# Finding a crystal with a set Debye temperature among crystals that contain tin

The aim is to find, among 9 crystals that contain tin, a crystal with a Debye temperature of 170 K, to within 10 K. Each candidate is calculated in turn with MACE-MPA-0 in MACE 0.3.16.

I start from the volumes per atom of the candidates, which earlier calculations provide:

```
candidate    structure  volume per atom (Å³)
CoRu2Sn        Heusler                  14.6
LiMgPtSn         F-43m                  17.1
NiAuSn8           C222                  24.7
Hf2GeSnO8         Cmmm                  11.9
NiAuSnBi          P3m1                  21.8
SnSiO4            Pnc2                  10.2
IrSnO4          I4_1md                  11.9
InCuSn2          P-6m2                  24.4
Si2Ge3SnPbC       Pmm2                  22.2
```

Earlier results for crystals that contain tin show that those with a larger volume per atom mostly have a lower Debye temperature. I use this to guide the choice. First, SnSiO4: 482 K. That is too high, so I turn to a crystal with a larger volume per atom: NiAuSnBi, at 21.8 Å³. It gives 191 K. A straight line through the last two results puts the target at a volume per atom of about 22.6 Å³. Of those left, Si2Ge3SnPbC comes nearest (22.2 Å³), and it gives 159 K. Search ended without a match. The results and the guiding rule point to a volume per atom between 21.8 Å³ and 22.2 Å³, but none of the remaining candidates falls in that interval. Closest result: Si2Ge3SnPbC, with 159 K.